Among 15 crystals that contain titanium, we look for a density of 6.51 g/cm³, allowing a tolerance of 0.30 g/cm³. The density is computed with PBEsol in Quantum ESPRESSO, one candidate at a time.

As a guide, the known values of the mean atomic mass are listed below for each candidate.

```
candidate             mean atomic mass (u)
LaScTiBiO6 (Pm)                      53.67
TiTa (Cmmm)                         114.41
TiWAsP (Imm2)                        84.40
TiTaNbN3 (P3m1)                      60.62
Li4ZrTiSi2O10 (P4mm)                 21.28
TiSnPb2O6 (Pmm2)                     67.70
HfTiN2 (P4/mmm)                      63.59
KTiSeO (Pmm2)                        45.48
ZrHfTi2O8 (Amm2)                     41.12
BaSr2Ti3O9 (Cmmm)                    40.01
Ca2TiSiO6 (Fm-3m)                    25.21
ZrTiO4 (Pmc2_1)                      33.85
Ti5Al4Cu (P4/mmm)                    41.08
NaLaTi2O6 (Fm-3m)                    35.36
Hf3Ti3CN5 (P2/m)                     63.43
```

Earlier results for crystals that contain titanium show a tendency for the density to be higher when the mean atomic mass is higher. This is used to guide the selection. Starting with NaLaTi2O6, we obtain a density of 5.11 g/cm³. The result lies below the target. Moving to a higher mean atomic mass, we calculate KTiSeO (mean atomic mass 45.48 u) and find 3.27 g/cm³. Against the expected trend, KTiSeO moves the result away from the target, which shows that the mean atomic mass is not all that counts. We continue the search. Since the result is too low, the next candidate should have a higher mean atomic mass. We choose TiSnPb2O6, with 67.70 u, and obtain 8.55 g/cm³. A linear estimate from the last two results places the target near a mean atomic mass of 59.11 u. The closest remaining candidate is TiTaNbN3 (60.62 u), which yields 9.97 g/cm³. The calculation for TiTaNbN3 does not follow the rule of thumb, since the result moves away from the target. Other factors besides the mean atomic mass matter, so we continue. With the result above the target, we continue with LaScTiBiO6, whose mean atomic mass is lower at 53.67 u. It gives 6.36 g/cm³. This crystal matches the target of 6.51 g/cm³ within the tolerance and is the one that was looked for.